## Determination of the pressure that yields a prescribed volume per atom in H3C8NOF2 (P2_1/c)

At which pressure does the volume per atom of H3C8NOF2 (P2_1/c) come to 9.8 Å³, within 0.2 Å³? This is determined below with rVV10 in the unnamed plane-wave code. The settings considered here are restricted to 0, 2, 4 and 6 GPa.

An initial run is made at 6 GPa and results in 8.4 Å³. It is known that pressure lowers the volume per atom. With the current value too low, the calculation was therefore repeated at 2 GPa, which yielded 9.2 Å³.

A linear estimate from the last two runs places the target near -1.0 GPa. The closest setting available is 0 GPa, and it yields 10.1 Å³. The results for 0 GPa and 2 GPa lie on either side of 9.8 Å³, and no other settings are available between them. Since both miss the tolerance, the search is concluded without success. The closer result, 10.1 Å³, belongs to 0 GPa, and a linear estimate places the target near 0.7 GPa.